At which biaxial strain in the (0001) plane does the in-plane stress of Nb3CN2 (P-3m1) come to 5.849 GPa, within 0.600 GPa? Calculations with PET-MAD-S 1.6, run in UPET, are used to settle this. The available settings are -2.4, -1.2, +1.2 and +2.4 %, and runs at any other setting are not possible.

The search begins at −2.4 %, where the calculation gives −5.996 GPa. The value obtained so far is too low. Because more stretching needs more tensile stress, the search moves to −1.2 %, which gives −2.897 GPa. Drawing a straight line through the two most recent results puts the target near +2.2 %, so the next run uses the closest available setting, +2.4 %, and obtains 5.451 GPa. The result is within the tolerance, so the workflow accepts it and stops the search.